Which of the crystals that contain gallium has the wanted volume per atom?

Which of 10 crystals that contain gallium has a volume per atom of 11.3 Å³, within 0.5 Å³? We calculate the volume per atom for one candidate at a time with MS-B86bl in VASP.

The mean atomic mass of each candidate is already known and is listed below.

<table>
<tr><th>candidate</th><th>structure</th><th>mean atomic mass (u)</th></tr>
<tr><td>GaP</td><td>zinc blende</td><td>50.35</td></tr>
<tr><td>Al2GaP3</td><td>P3m1</td><td>36.10</td></tr>
<tr><td>Ga3In4BSb8</td><td>P3m1</td><td>103.33</td></tr>
<tr><td>Ga2Cu2Se3S</td><td>C2</td><td>66.94</td></tr>
<tr><td>GaCuSeS</td><td>Cc</td><td>61.08</td></tr>
<tr><td>Ga4Bi3Sb</td><td>I4mm</td><td>128.45</td></tr>
<tr><td>Ga4AsN3</td><td>P-43m</td><td>49.48</td></tr>
<tr><td>GaSe</td><td>rock salt</td><td>74.35</td></tr>
<tr><td>GaAlN2</td><td>Pmn2_1</td><td>31.18</td></tr>
<tr><td>GaP</td><td>NiAs type</td><td>50.35</td></tr>
</table>

Previous results for crystals that contain gallium point to a simple trend, in which those with a higher mean atomic mass mostly also have a larger volume per atom. The choice of candidates follows this trend.

Starting with Ga3In4BSb8, we get 30.8 Å³. That is too high, so next comes a crystal with a lower mean atomic mass: GaAlN2, whose mean atomic mass is 31.18 u. It gives 11.0 Å³. This is the crystal we were looking for, and the search ends here.